There are 16 crystals of space group Cm to choose from, and the target is a shear modulus of 51 GPa, within 3 GPa. Each candidate gets its own SevenNet-0 calculation in SevenNet.

Each candidate's volume per atom has been calculated before, and the values are listed below.

| candidate | volume per atom (Å³) |
|---|---|
| MnFe2CoB2 | 8.9 |
| K2Na5AgSe4 | 27.2 |
| Zr2HfTiSi8 | 16.2 |
| Al3In3SbAs4P | 26.9 |
| Li2SnTe3 | 32.7 |
| Sc2SiGeO7 | 12.3 |
| AlGa9In2N12 | 12.3 |
| Ge6TeSe5 | 25.3 |
| AlGaIn6N8 | 14.8 |
| Si3Sn6Pb | 31.8 |
| Y3Sc2InN6 | 13.4 |
| Zn5CdSe3S3 | 22.9 |
| Si10GeSn | 21.5 |
| Mg4CdO5 | 13.1 |
| ZnIn4SnN6 | 15.4 |
| ZrHfTiNi3Sn3 | 18.7 |

For crystals of space group Cm, earlier calculations suggest that the shear modulus is mostly lower when the volume per atom is larger. The choice of candidates follows that trend.

1. The first candidate is Y3Sc2InN6, and its shear modulus comes out as 83 GPa.
2. Since the value is above the target, Zn5CdSe3S3 follows, its volume per atom of 22.9 Å³ being larger. It returns 23 GPa.
3. A linear estimate aims at a volume per atom of about 18.5 Å³, and ZrHfTiNi3Sn3, at 18.7 Å³, is the nearest candidate remaining. It gives 33 GPa.
4. Below the target, then. Next in line is AlGaIn6N8, chosen for its smaller volume per atom of 14.8 Å³, and it gives 57 GPa.
5. Joining the last two results with a straight line points to a volume per atom of roughly 15.8 Å³. That makes Zr2HfTiSi8, with 16.2 Å³, the next choice. It returns 53 GPa.

This crystal fits, and the search ends here.